For ZrHfV2S8 (P2/m), the mean nearest-neighbour distance is to be brought to 2.412 Å, within 0.001 Å, by choosing the shear strain between [010] and [100]. Calculations with PBE+D3(BJ) in VASP at different settings settle the question. Here the available settings are 0, +2.25, +4.5 and +6.75 %, and results exist for no others.

We begin at +4.5 % and obtain 2.404 Å.

The result falls short of the target, and one run cannot tell us which way to go. A second run at 0 % gives 2.412 Å. This meets the target of 2.412 Å within the tolerance, which ends the search.